Selection of crystals that contain phosphorus by maximum zone-centre phonon frequency without LO shift

This entry searches 9 crystals that contain phosphorus for a maximum zone-centre phonon frequency without LO shift of 1066 cm⁻¹, allowing a deviation of 20 cm⁻¹. Each candidate is calculated separately with MACE-MPA-0 in MACE.

For each of the candidates, the mean nearest-neighbour distance is already known from previous calculations and is shown below.

| candidate | mean nearest-neighbour distance (Å) |
|---|---|
| NaMgPO3 (Cmcm) | 1.894 |
| InBAsP (R3m) | 2.168 |
| Ga3SbAsP (Imm2) | 2.481 |
| Sr2SbPO6 (Fm-3m) | 2.023 |
| V2AsPO8 (I-4) | 1.678 |
| YGa7P8 (P3m1) | 2.412 |
| K5Sr2P3 (Fmmm) | 3.270 |
| In3B2Sb4P (R3m) | 2.435 |
| In6As5P (Pm) | 2.645 |

The choice follows a trend seen in earlier results for crystals that contain phosphorus, in which a larger mean nearest-neighbour distance mostly goes with a lower maximum zone-centre phonon frequency without LO shift.

The first calculation concerns K5Sr2P3, and the result is 201 cm⁻¹.

This is too low, so a crystal with a smaller mean nearest-neighbour distance is taken next: NaMgPO3, whose mean nearest-neighbour distance is 1.894 Å. It gives 794 cm⁻¹.

Being too low, this result points to a crystal with a smaller mean nearest-neighbour distance. The choice falls on V2AsPO8 (1.678 Å), which yields 1070 cm⁻¹.

This crystal is the one sought, and the search concludes after three runs.